## Identifying a crystal with a specified lattice parameter a among crystals of space group Im-3m

Among 12 crystals of space group Im-3m, we searched for one with a lattice parameter a of 8.30 Å to within 0.02 Å. Each candidate was calculated in turn with rigid-ion Morse as implemented in LAMMPS 22 Jul 2025. The following table lists the mean atomic mass, which is known for every candidate.

```
candidate    mean atomic mass (u)
Ba3CaTi4O12                  41.8
BaSr3Zr4O12                  47.9
Sr4Zr3TiO12                  43.2
Sr4ZrTi3O12                  38.9
Ba3SrZr4O12                  52.8
Ba4Zr3TiO12                  53.1
Ba4TiSn3O12                  57.3
Ba4ZrSn3O12                  59.4
BaSr3Sn4O12                  53.4
BaCa3Ti4O12                  32.1
Ba3SrSn4O12                  58.3
Ba4ZrTi3O12                  48.8
```

For crystals of space group Im-3m, earlier results indicate that the lattice parameter a is mostly larger where the mean atomic mass is higher. The choice of candidates follows this trend.

Ba3CaTi4O12 was calculated first and gave a lattice parameter a of 7.93 Å. The value was too low. The next candidate, Ba4ZrSn3O12, has a higher mean atomic mass of 59.4 u, and it gave 8.29 Å. It is therefore the crystal that was looked for. The search required two runs.